## Screening crystals with the Heusler structure that contain ruthenium for a target lattice parameter a

The goal is a lattice parameter a of 5.9932 Å, with a tolerance of 0.0100 Å. We go through 12 crystals with the Heusler structure that contain ruthenium one at a time and calculate the lattice parameter a with MACE-MPA-0 in MACE. For all candidates, the mean atomic mass is available beforehand, as listed below.

```
candidate  mean atomic mass (u)
LiCrRu2                      65
AlRu2W                      103
Ni2RuSn                      84
HfRu2Sn                     125
TaAlRu2                     103
CrAlRu2                      70
TaZn2Ru                     103
Zn2RhRu                      84
ScZn2Ru                      69
VRuGe2                       74
Al2RhRu                      64
TaRu2Sn                     125
```

For crystals with the Heusler structure that contain ruthenium, earlier results indicate that the mean atomic mass and the lattice parameter a mostly rise together. The search therefore picks candidates by their mean atomic mass.

A calculation on VRuGe2 opens the search and returns 6.1005 Å. This is too high, so the next candidate has a lower mean atomic mass: Al2RhRu, at 64 u. It gives 6.0012 Å. With this result, the crystal matches the target, and the search finishes.